The task is to find, among 12 films with (11-20) faces that contain nitrogen, the one with an ionisation energy of 4.894 eV within 0.060 eV. Calculations with PBE in the unnamed code treat the candidates one by one.

Earlier calculations provide the mean nearest-neighbour distance of every candidate. The table shows these values.

| candidate | crystal structure | film | mean nearest-neighbour distance (Å) |
|---|---|---|---|
| AlBN2(11-20) | P3m1 | 5.7 Å | 1.586 |
| ScGaIn2N4(11-20) | – | 7 Å, Ga at the surface | 1.989 |
| GaAlN2(11-20) | P3m1 | 7.9 Å | 1.872 |
| AlGaPN(11-20) | R3m | 7.0 Å | 1.936 |
| LaY4N5(11-20) | R-3m | 3.5 Å | 2.173 |
| Ga2In2SbAsN2(11-20) | – | 7 Å, Sb at the surface | 2.190 |
| YScIn2N4(11-20) | – | 7 Å, Y at the surface | 2.116 |
| GaInAsN(11-20) | R3m | 5.6 Å | 2.175 |
| Ga2AsN(11-20) | R3m | 5.4 Å | 2.064 |
| AlGaAsN(11-20) | P3m1 | 9.0 Å | 2.028 |
| ZnGeN2(11-20) | R3m | 4.8 Å | 1.842 |
| AlGaIn2N4(11-20) | P3m1 | 6.7 Å | 1.938 |

In earlier results for films with (11-20) faces that contain nitrogen, the ionisation energy is mostly lower when the mean nearest-neighbour distance is larger. The candidates are chosen with this in mind.

A calculation for AlBN2(11-20), the first candidate, gives an ionisation energy of 5.254 eV. The value is too high, so ZnGeN2(11-20), with a larger mean nearest-neighbour distance of 1.842 Å, comes next and gives 5.589 eV. Contrary to the rule of thumb, the value for ZnGeN2(11-20) lies further from the target, so other factors besides the mean nearest-neighbour distance play a part. Since the value lies above the target, the search picks ScGaIn2N4(11-20), whose mean nearest-neighbour distance of 1.989 Å is larger. It gives 5.620 eV. The step to ScGaIn2N4(11-20) goes the wrong way despite the rule of thumb. The mean nearest-neighbour distance guides the search only roughly. Since the value lies above the target, the search picks YScIn2N4(11-20), whose mean nearest-neighbour distance of 2.116 Å is larger. It gives 4.135 eV. The last two results, joined by a straight line, point to a mean nearest-neighbour distance of about 2.051 Å. Ga2AsN(11-20) (2.064 Å) lies nearest and gives 4.921 eV. This crystal is the one the search looks for, so the search stops here.